# Finding the biaxial strain in the (001) plane at which NdPd2Si2 (I4/mmm) reaches a wanted density

This search targets a density of 7.55 g/cm³ (within 0.01 g/cm³) for NdPd2Si2 (I4/mmm), varying the biaxial strain in the (001) plane. All runs use SevenNet-0 in SevenNet. Runs can be performed at 0, +0.8, +1.6 and +2.4 %, but not at any intermediate setting.

Our first run is at 0 % and gives 7.64 g/cm³.

The value we have is too high, and stretching a crystal usually lowers its density. This places the next run at +1.6 %, which returns 7.55 g/cm³.

With 7.55 g/cm³ at +1.6 %, the target of 7.55 g/cm³ is reached. In all, two runs were needed.